### Screening of crystals that contain yttrium for a target effective electron mass

LDA calculations in CP2K are used to identify, among 14 crystals that contain yttrium, a crystal whose effective electron mass equals 0.273 mₑ within 0.040 mₑ. One candidate is calculated at a time. The crystal structures were not relaxed in these calculations but taken from a prior relaxation with PBEsol. For each candidate, the band gap obtained in earlier calculations is summarised in the table below.

| candidate | structure | band gap (eV) |
|---|---|---|
| YSc2InN4 | R3m | 0.640 |
| LaYSc2O6 | Cm | 3.189 |
| Y3Sc2B3N8 | Pm | 0.772 |
| Na5YSe2S2 | P2_1 | 2.306 |
| Y4InN5 | Immm | 0.607 |
| YScAl2N4 | Pmm2 | 0.667 |
| Y3AlO6 | R3 | 4.517 |
| YScIn2O6 | R3 | 2.626 |
| YSc2In3N6 | C2 | 1.598 |
| LaYAl2O6 | P4/mmm | 2.960 |
| YSc2B3N6 | C2 | 1.957 |
| YSc2In3N6 | P3m1 | 1.057 |
| Y4S3O3 | Pnc2 | 2.378 |
| YSc2AlO6 | R3 | 4.310 |

Among crystals that contain yttrium, a larger effective electron mass has mostly been found together with a larger band gap in earlier work. The selection is guided accordingly.

LaYAl2O6 is calculated first and gives 0.431 mₑ.

A smaller band gap is sought next because the value is too high, and Y4S3O3, with a band gap of 2.378 eV, gives 0.900 mₑ.

For Y4S3O3, the deviation from the target increases rather than decreases, which shows that the band gap is not all that matters. The search proceeds. A smaller band gap is sought next because the value is too high, and Y4InN5, with a band gap of 0.607 eV, gives 0.252 mₑ.

This result is within the tolerance, so this crystal was identified as the one sought.